Problem: which of 11 films that contain gallium has a band gap of 3.392 eV, to within 0.100 eV? We calculate the band gap with r2SCAN in VASP 6.6.1, one candidate at a time. From earlier calculations we have the following values of mean nearest-neighbour distance for the candidates.

| candidate | crystal structure | film | mean nearest-neighbour distance (Å) |
|---|---|---|---|
| GaAlN2(100) | Pca2_1 | 10.9 Å | 1.8503 |
| Ga3In2As5(010) | Cm | 4.1 Å | 2.4390 |
| LiGaO2(010) | Pna2_1 | 9.6 Å | 1.8395 |
| TiGaNi(10-10) | P-62m | 5.8 Å | 2.4633 |
| MgSc2Ga2(100) | P4/mbm | 10.8 Å | 2.7328 |
| AlGa2Sb2As(11-20) | P3m1 | 6.4 Å | 2.5508 |
| Ga2O3(0001) | R-3c | 11.2 Å | 1.8870 |
| Al2GaSb2As(100) | Imm2 | 8.6 Å | 2.5149 |
| ZnGa2S4(101) | I-42m | 9.3 Å | 2.2209 |
| Ga5Sb2As2P(11-20) | R3m | 6.2 Å | 2.4744 |
| Ga2InAsP2(010) | Cm | 4.0 Å | 2.3472 |

Previous results for films that contain gallium indicate that the band gap is mostly smaller when the mean nearest-neighbour distance is larger. That helps us choose among the candidates.

1. Starting with AlGa2Sb2As(11-20), we find a band gap of 0.385 eV.
2. As the value falls short of the target, the next candidate is chosen with a smaller mean nearest-neighbour distance. This is LiGaO2(010) (1.8395 Å), which yields 3.361 eV.

This crystal matches the target of 3.392 eV, and the search ends after two runs.